Task: find the pressure at which the volume per atom of Al (fcc) reaches 14.10 Å³, within 0.10 Å³. Calculations use EAM in LAMMPS. Results can be obtained only for 0, 4, 8 and 16 GPa.

First run, at 0 GPa: 16.61 Å³. Current result: too high. From physics, pressure lowers the volume per atom. So the search moves to 4 GPa. Result: 15.80 Å³. By a straight line through the last two results, the target lies at about 12.4 GPa. Closest setting: 16 GPa. It gives 14.14 Å³. The result is close enough to 14.10 Å³. The search ends here, after three runs.